This example searches among 13 crystals of space group I-4m2. The goal is a shear modulus of 84 GPa, within 3 GPa. Each run calculates one candidate with rigid-ion Morse in LAMMPS 22 Jul 2025. The table lists the mean nearest-neighbour distance for each candidate. These values come from earlier calculations.

| candidate | mean nearest-neighbour distance (Å) |
|---|---|
| Zr2SiGeO8 | 1.7258 |
| TiSi2SnO8 | 1.6724 |
| ZrSi2SnO8 | 1.6806 |
| CaZn2O3 | 2.0262 |
| TiSiO4 | 1.8430 |
| Mg2Zn3O5 | 1.9712 |
| ZrSiGeSnO8 | 1.7252 |
| MgZn4O5 | 1.9661 |
| SiGeO4 | 1.8147 |
| SiGeSn2O8 | 1.7212 |
| ZrTiO4 | 1.9748 |
| SnSiO4 | 1.8405 |
| TiSnO4 | 1.9734 |

To choose, we look at earlier results for crystals of space group I-4m2. There, a lower shear modulus mostly goes with a larger mean nearest-neighbour distance.

For CaZn2O3, the first candidate, we get 10 GPa.

The value falls short of the target. Next is SiGeSn2O8, with a smaller mean nearest-neighbour distance, namely 1.7212 Å. The calculation gives 74 GPa.

The last two results define a straight line. On it, the target falls at a mean nearest-neighbour distance of about 1.6735 Å. TiSi2SnO8 comes closest, with 1.6724 Å, and gives 85 GPa.

This is the crystal sought. We found it after three runs.